### Search among crystals that contain tellurium for a target shortest interatomic distance

The search concerns 11 crystals that contain tellurium, of which one with a shortest interatomic distance of 2.99 Å (within 0.02 Å) is wanted. Each shortest interatomic distance is calculated separately with r2SCAN+rVV10 in the unnamed plane-wave code. Values of the mean atomic mass are known for all candidates and are summarised below.

```
candidate             mean atomic mass (u)
Cu2Te (P6/mmm)                       84.90
Bi2Te3 (tetradymite)                160.15
Bi2Te2Se (R-3m)                     150.43
NbTe2 (C2/m)                        116.04
TiTe2 (CdI2 type)                   101.02
NiTe2 (CdI2 type)                   104.63
Ge2Sb2Te5 (P-3m1)                   114.09
MoTe2 (P2_1/m)                      117.05
SiTe2 (CdI2 type)                    94.43
MoTe2 (2H-MoS2 type)                117.05
Sb2Te3 (tetradymite)                125.26
```

Earlier results for crystals that contain tellurium indicate that a higher mean atomic mass mostly comes with a larger shortest interatomic distance, and the candidates are chosen with this in mind. Ge2Sb2Te5 is calculated first and yields 2.81 Å. This is too low, so a crystal with a higher mean atomic mass is taken next: Sb2Te3, with 125.26 u. It gives 3.00 Å. The crystal sought is thus found after two runs.